Finding the pressure that gives HfNb3O8 (Immm) a target mean nearest-neighbour distance

At which pressure does the mean nearest-neighbour distance of HfNb3O8 (Immm) reach 2.0138 Å, within 0.0020 Å? Calculations with r2SCAN in VASP answer this. Calculations are available only at the following settings: 0, 3, 6 and 12 GPa.

Starting at 6 GPa, the run gives 2.0036 Å. The value so far is too low. Since pressure usually brings the atoms closer together, the next run moves to 0 GPa, which gives 2.0221 Å. Drawing a straight line through the last two results puts the target near 2.7 GPa. At the nearest setting, 3 GPa, the result is 2.0126 Å. With this value inside the tolerance, no further runs are needed.